Using pressure to adjust the density of C (P6_3/mmc)

For C (P6_3/mmc), the density depends on the pressure. We look for the setting that gives 2.443 g/cm³, within 0.010 g/cm³, using optB88-vdW in VASP 6.6.1. The available settings are limited to 0, 2, 4 and 8 GPa. Other settings cannot be computed.

The search begins at 0 GPa, and this run gives 2.267 g/cm³.

Here the result is too low. Since pressure raises the density, we can tell where to look rather than guess. The next run uses 2 GPa, and it yields 2.364 g/cm³.

From the last two points, a straight line predicts the target at roughly 3.6 GPa. At 4 GPa, the nearest available setting, we get 2.438 g/cm³.

That is close enough to 2.443 g/cm³, and we can stop here.